We want the pressure at which the volume per atom of TiNi2Sn (Heusler) reaches 13.43 Å³, within 0.03 Å³. PET-OMAD-S calculations in UPET answer this. Only a fixed set of settings is available: 0, 2, 4, 6 and 8 GPa.

The first run, at 2 GPa, gives 13.59 Å³. Our current result is too high. Because pressure lowers the volume per atom, we choose 4 GPa next. That run gives 13.44 Å³. This is close enough. We end the search here.